Finding the biaxial strain in the (001) plane at which InTe (rock salt) reaches a target mean nearest-neighbour distance

We look for the biaxial strain in the (001) plane at which InTe (rock salt) has a mean nearest-neighbour distance of 2.9817 Å. A difference of 0.0060 Å is allowed. The runs use PBE+D3(BJ) in Quantum ESPRESSO 7.5. The available settings are -3.6, -2.4, -1.2 and 0 %. Runs at any other setting are not possible.

At 0 %, the first run gives 3.0903 Å. With the value too high, and knowing that stretching a crystal usually moves its atoms apart, we choose -2.4 %. This run gives 3.0162 Å. Fit a straight line to the last two points. It predicts the target at about -3.5 %. So we try -3.6 %, which gives 2.9791 Å. This is close enough to 2.9817 Å. The search ends after three runs.

The table below lists all runs in the order they were made.

| strain (%) | mean nearest-neighbour distance (Å) |
|---|---|
| 0 | 3.0903 |
| -2.4 | 3.0162 |
| -3.6 | 2.9791 |